## Matching a target mean nearest-neighbour distance within a set of crystals that contain scandium

Objective: one of 13 crystals that contain scandium with a mean nearest-neighbour distance of 2.8356 Å, to within 0.0400 Å. Method: PBE in VASP, one candidate per run.

Prior values of mean atomic mass for every candidate are given in the table below.

```
candidate            mean atomic mass (u)
ScNbTe3 (R-3)                       104.1
ScZnAu (P6_3/mmc)                   102.4
ScZn5 (P6/mmm)                       62.0
Sc2HgS4 (P-42m)                      59.8
MgScAg2 (P4/mmm)                     71.3
LaScAl2O6 (R32)                      33.4
LaScBi2O6 (R3)                       69.8
LiScCr2O4 (Pmmm)                     27.5
Sc2AlBi3 (P-6m2)                    124.0
Rb2ScTa2O8 (P4/mmm)                  54.3
Sc3B2N5 (C2/m)                       22.7
Sc5Zr3Si8 (C2)                       45.2
YScInN3 (Pmmm)                       48.5
```

The selection is guided by earlier results for crystals that contain scandium: in these, mean atomic mass and mean nearest-neighbour distance mostly increase together. Starting with ScZn5, the mean nearest-neighbour distance is 2.6445 Å. The last value lies below the target. Moving to a higher mean atomic mass, LaScBi2O6 (69.8 u) is calculated, and 2.2132 Å is obtained. LaScBi2O6 departs from the assumed trend, so factors other than mean atomic mass also contribute. The search continues. To raise the result, we look for a crystal with a higher mean atomic mass. Sc2AlBi3, at 124.0 u, gives 3.0130 Å. Linear estimate: mean atomic mass of about 112.0 u. Among the remaining candidates, ScNbTe3 (104.1 u) is nearest and yields 2.8603 Å. With this result, the crystal matching the target of 2.8356 Å is found.